Looking through crystals of space group Immm that contain fluorine for a wanted formation energy

Aim: among 15 crystals of space group Immm that contain fluorine, find one with a formation energy of -2.14 eV/atom (tolerance 0.07 eV/atom). Each candidate is calculated in turn with PBEsol, using Quantum ESPRESSO. The mean atomic mass of each candidate is already known:

```
candidate,mean atomic mass (u)
Mg2FeNiF8,26
Ca2MgF6,24
CaZnCd2F8,40
Cd2HgF6,60
AlFeF5,25
NaLi2F3,16
ZnCd2F6,45
MgZnCd2F8,39
Na2LiF3,18
Ca2BeF6,23
ZnSn2F6,46
Mg3ZnF8,24
Ca2ZnF6,29
ZnCd2NiF8,42
Sr2CaF6,37
```

Within crystals of space group Immm that contain fluorine, earlier results suggest that a higher mean atomic mass mostly means a higher formation energy. Candidates picked with that in mind. First candidate: MgZnCd2F8, formation energy -2.51 eV/atom. Going to a higher mean atomic mass because the value is too low: ZnCd2F6, mean atomic mass 45 u, result -2.16 eV/atom. This crystal meets the target of -2.14 eV/atom. Search ended after two runs.